We have been determining, by calculation with PBEsol in VASP, which strain along [11-20] under uniaxial stress gives AlInS3 (P6_3/mmc) a transverse strain of 0.19 % to within 0.04 %. Our runs are restricted to -1, -0.5, +0.5 and +1 %, which means any answer must come from among these points.

At +1 %, the first calculation returned -0.38 %.

The value obtained so far was too low, and since a crystal that is stretched in one direction usually shrinks across it, the search moved to +0.5 %, which gave -0.19 %.

From a linear estimate based on the last two runs we expected the target at about -0.50 %, so we ran at -0.5 %, the closest setting available, and obtained 0.19 %.

That is close enough to the target of 0.19 %, and no further runs were needed.